**Locating the biaxial strain in the (0001) plane at which Ti3GeO8 (R3m) reaches a set density**

The aim is to find the biaxial strain in the (0001) plane at which Ti3GeO8 (R3m) has a density of 2.05 g/cm³, to within 0.01 g/cm³. Calculations use rigid-ion Morse in LAMMPS 22 Jul 2025. Only the settings 0, +1.2, +2.4 and +3.6 % can be computed, and the search is restricted to them.

The first run, at +1.2 %, gives 2.08 g/cm³. The current result is too high, and stretching a crystal usually lowers its density. The search accordingly continues with +3.6 % and obtains 2.02 g/cm³. Drawing a straight line through the last two points gives about +2.4 %. The nearest setting we can use, +2.4 %, yields 2.05 g/cm³. The result is close enough to 2.05 g/cm³, and no further runs are needed.

Table of runs to date, in the order performed:

| strain (%) | density (g/cm³) |
|---|---|
| 1.2 | 2.08 |
| 3.6 | 2.02 |
| 2.4 | 2.05 |